Finding the pressure at which Si3N4 (P31c) reaches a target lattice parameter c

The lattice parameter c of Si3N4 (P31c) is to be brought to 5.643 Å, within 0.002 Å, by choosing the pressure. The calculations use VASP 6.6.1 with PBE. Calculations can be done at 0, 1.5, 3 and 6 GPa and at no other setting.

At 0 GPa, the first run gives 5.660 Å. It is known that pressure usually shortens the lattice parameters. With the current value too high, the search continues at 1.5 GPa, which yields 5.648 Å. The direction was right, but the step was too short. A run further on, at 3 GPa, gives 5.636 Å. The results for the adjacent settings 1.5 GPa and 3 GPa enclose 5.643 Å, yet each lies outside the tolerance. The closest result belongs to 1.5 GPa and amounts to 5.648 Å. Joining the two results by a straight line gives an estimate of about 2.1 GPa for the target.